Choosing the thickness of a film with (110) faces at which BN (zinc blende) attains a required ionisation energy

We want the thickness of a film with (110) faces at which BN (zinc blende) has an ionisation energy of 6.818 eV, within 0.020 eV. To find it, runs are made with r2SCAN in the unnamed code. Calculations can be run only at the following settings: 3.8, 7.6, 11.5 and 15.3 Å.

The first run, at 15.3 Å, gives 6.907 eV. With the first setting already at the limit of the range and its result too high, every remaining candidate lies on one side. Next in line is 7.6 Å, with a result of 6.810 eV. This is within the tolerance of the target, and the search is complete.